Task: find the pressure at which the lattice parameter b of FeGe2 (I4/mcm) reaches 8.21 Å, within 0.02 Å. Calculations use MACE-MPA-0 in MACE 0.3.16. We can run at 0, 5, 10 and 20 GPa and at no other setting.

Run 1 at 0 GPa gives 8.34 Å. The value so far is too high. Since pressure usually shortens the lattice parameters, the next setting is 10 GPa. It gives 8.09 Å.

By a straight line through the last two results, the target lies at about 5.2 GPa. Closest setting: 5 GPa. It gives 8.20 Å. That meets the target of 8.21 Å within the tolerance. No further runs are needed.